## Tuning the pressure of Mg (hcp) through the isotropic strain

The goal is to find the isotropic strain at which the pressure of Mg (hcp) comes to −1.1 GPa, give or take 0.2 GPa. The tool for this is PBE, run in the unnamed code. The calculations could be run only at -3, -2.5, -1.5, -1, -0.5, +0.5, +1, +1.5, +2, +2.5 and +3 %.

A first run at −1.5 % returns 1.8 GPa. So far the value is too high. Physics tells us that compressing the lattice raises the pressure. That points the search toward +1.5 %. The run there gives −1.5 GPa. A straight line through the last two runs reaches the target at about +1.14 %. The nearest available setting is +1 %, which gives −1.0 GPa. It lies within the tolerance of the target. No further run is needed.